Finding the thickness of a film with (11-20) faces at which HfTiSbP (P6_3mc) reaches a set surface energy

Using PET-OMat-S in UPET, I search for the thickness of a film with (11-20) faces that gives HfTiSbP (P6_3mc) a surface energy of 1.442 J/m², with a tolerance of 0.007 J/m². Calculations can be run at 3.7, 5.6, 7.5 and 9.3 Å, but not at values in between or beyond these.

Starting at 3.7 Å, I get 1.028 J/m².

Run one was made at the extreme setting and fell short of the target. With the remaining settings all on one side, 7.5 Å came next. Its result was 1.420 J/m².

Still short of the target, I go further in the same direction, to 9.3 Å, which gives 1.437 J/m².

The search is complete after three runs, as the result falls within the tolerance.